This section looks for the biaxial strain in the (0001) plane that gives MgPbSeS (P-6m2) a minimum direct gap of 0.714 eV, allowing a tolerance of 0.010 eV. The calculations were carried out with LDA in GPAW. Because the available runs cover just -0.8, 0, +0.8 and +1.6 %, the question can only be answered to the resolution of these settings.

At +1.6 %, the first calculation gives 0.636 eV. The first run used the setting at one end of the available range, and the value it gave was too low. This meant that only the settings on one side of it were left to try, so the next run used 0 %, which gave 0.810 eV. The last two runs, joined by a straight line, point to about +0.88 %. At +0.8 %, the closest setting to that, the value is 0.721 eV. As this falls within the tolerance, no further runs were needed.